A crystal with the chosen electronic permittivity among crystals of two elements

This entry searches 12 crystals of two elements for one with an electronic permittivity of 2.67, allowing 0.08. I calculate candidates in turn with PBE, using Quantum ESPRESSO.

For each candidate, the table below lists the band gap from earlier calculations.

| candidate | structure | band gap (eV) |
|---|---|---|
| SrBr2 | fluorite | 4.13 |
| LiH | rock salt | 2.98 |
| MgH2 | Pbcn | 3.64 |
| CsCl | rock salt | 4.85 |
| SrH2 | fluorite | 0.90 |
| AgCl | wurtzite | 1.31 |
| HfO2 | I4_1/amd | 4.51 |
| ScF3 | ReO3 type | 6.18 |
| BaS2 | C2/c | 1.56 |
| SrCl2 | fluorite | 5.24 |
| KCl | rock salt | 5.08 |
| GeO2 | P6_322 | 3.11 |

For crystals of two elements, those whose band gap is larger have mostly had an electronic permittivity that is lower, according to earlier results. That guides which candidate comes next. I start with AgCl, which gives 3.77. Above target. The next choice is GeO2, with a larger band gap of 3.11 eV, giving 2.66. With this, the crystal that meets the target of 2.67 is found, and the search ends.